The goal is to find the biaxial strain in its plane that brings the band gap of Bi2Sb2Te3Se3 (single layer) to 0.474 eV, with a tolerance of 0.006 eV. Each run is a PBE calculation in GPAW. The available runs cover -1.6, -0.8, 0, +0.8 and +1.6 %, and no other settings.

The first run, at 0 %, gives 0.461 eV. The value lies below the target, and one run alone does not show the direction. So we also calculate at +1.6 % and get 0.378 eV. The result moved away from the target, so we switch sides and calculate at -0.8 %. It gives 0.475 eV. This lies within the tolerance of the target, so no further runs are needed. For exactly 0.474 eV, interpolating between the runs gives a setting of about -0.743 %.